For HfS2 (CdI2 type), the aim was to find the biaxial strain in the (0001) plane at which the band gap came to 1.363 eV, to within 0.030 eV. This was done by calculations with G0W0@PBE, using ABINIT 10.8.3. The calculations started from structures that had already been relaxed with PBE+D3(BJ). No settings other than -3.6, -2.4, -1.2 and 0 % could be used for the runs.

A first run was made at 0 %. It gave 1.859 eV. The first run used the extreme setting at one end of the available range, and its value was already too high. Only settings on one side of it could therefore bring the value down, and the next run used -1.2 %, which gave 1.756 eV. The value had moved the right way but not far enough. The next run was made further along, at -2.4 %, and gave 1.596 eV. By a linear estimate through the last two points, the target lay at about -4.1 %. At -3.6 %, the nearest setting that could be used, the result was 1.343 eV. This lay within the tolerance of the target, and the search ended there after four runs.

The following table gathers all the runs in the order in which they were made.

```
strain (%)  band gap (eV)
0                   1.859
-1.2                1.756
-2.4                1.596
-3.6                1.343
```